The mean nearest-neighbour distance of ZnS (zinc blende) is to be brought to 2.001 Å, within 0.010 Å, by adjusting the share of S replaced by O. Each setting is calculated with PBEsol using VASP. Calculations are available only at the following settings: 0, 25, 50, 75 and 100 %.

The first setting tried is 75 %, and the value there is 2.036 Å. This is too high, and one run does not show which way to move, so a second run is made at 50 %. It gives 2.092 Å. On a straight line through the two latest runs, the target falls at about 91 %. At 100 %, the nearest setting, the value is 1.974 Å. The search ends without a suitable setting. The target of 2.001 Å lies between the results for the adjacent settings 75 % and 100 %, yet both fall outside the tolerance. The closer of the two is 100 %, with 1.974 Å. A straight line between them reaches the target at roughly 89 %.